Crystals that contain silicon: picking a crystal by its Debye temperature

Which of 8 crystals that contain silicon has a Debye temperature of 311 K, within 10 K? You calculate the Debye temperature for one candidate at a time with MACE-MPA-0 in MACE. For each candidate you already know the mean atomic mass, as listed here.

<table>
<tr><th>candidate</th><th>mean atomic mass (u)</th></tr>
<tr><td>PtIrSiGe (Pm)</td><td>122.00</td></tr>
<tr><td>TiCo2PdSi8 (P4/mmm)</td><td>41.40</td></tr>
<tr><td>Pd6SiGe2 (P-62m)</td><td>90.21</td></tr>
<tr><td>SiGe3O8 (P2/m)</td><td>31.16</td></tr>
<tr><td>MgSi2B2 (Pnnm)</td><td>20.42</td></tr>
<tr><td>Si2SnN4 (P2_1/m)</td><td>32.99</td></tr>
<tr><td>In2Si3O9 (P6_3/mcm)</td><td>32.71</td></tr>
<tr><td>SiPb2C (Cm)</td><td>113.62</td></tr>
</table>

For crystals that contain silicon, previous calculations show that mean atomic mass and Debye temperature mostly move in opposite directions. A higher mean atomic mass thus points to a lower Debye temperature, and we choose accordingly.

You start with SiGe3O8, which gives 802 K. The result lies above the target. You move to a higher mean atomic mass and pick PtIrSiGe (122.00 u), which yields 316 K. That matches the target of 311 K, and the search ends after two runs.